The task is to find, among 9 crystals that contain gallium, one with an effective hole mass of 0.21 mₑ to within 0.02 mₑ. Candidates are calculated one by one with PBE in Quantum ESPRESSO.

The table below lists the minimum direct gap for each candidate, taken from earlier calculations.

| candidate | minimum direct gap (eV) |
|---|---|
| AlGa2As3 (I-4m2) | 0.633 |
| AlGa4P5 (R3m) | 1.641 |
| GaAlSb2 (Pmc2_1) | 0.347 |
| AlGaS3 (R32) | 1.509 |
| AlGaBi2O6 (R-3) | 2.679 |
| GaIn5P6 (P3m1) | 0.361 |
| Al3Ga2As3P2 (R3m) | 1.023 |
| Al3Ga2As5 (I-4m2) | 0.994 |
| AlGa5N6 (R3) | 2.099 |

The choice is guided by earlier results for crystals that contain gallium, in which a larger minimum direct gap is mostly accompanied by a larger effective hole mass. For AlGa2As3, the first candidate, the effective hole mass comes out at 0.10 mₑ. The value lies below the target, so Al3Ga2As5, whose minimum direct gap of 0.994 eV is larger, is calculated next, giving 0.16 mₑ. A linear estimate from the last two results places the target near a minimum direct gap of 1.295 eV. The closest remaining candidate is AlGaS3, at 1.509 eV, which yields 0.62 mₑ. The straight line through the two most recent results meets the target at a minimum direct gap of about 1.050 eV. Nearest of the rest is Al3Ga2As3P2, at 1.023 eV, with a result of 0.21 mₑ. With the target of 0.21 mₑ met within the tolerance, the search ends here, after four runs, with this crystal.